Using PET-OMat-S in UPET 0.3.1, I search for the biaxial strain in the (001) plane at which the density of InSb (zinc blende) equals 5.38 g/cm³, within 0.01 g/cm³. I can only run the calculation at the following settings: 0, +1, +2 and +3 %.

At +1 % the calculation gives 5.34 g/cm³. My result is too low at this point. Since stretching a crystal usually lowers its density, the next setting should be 0 %. It gives 5.38 g/cm³. This is within the tolerance, so the search ends here.